The volume per atom of Ge (P6_3/mmc) should come to 24.859 Å³, within 0.040 Å³. Calculations in tblite with GFN1-xTB show at which biaxial strain in the (0001) plane this happens. Runs are possible only at 0, +0.75, +1.5 and +2.25 %.

The first try uses 0 % and yields 24.383 Å³.

The current result is too low. It is known that stretching a crystal usually gives it more volume. This points to +1.5 %, which gives 24.869 Å³.

This meets the target of 24.859 Å³ within the tolerance, and the search stops.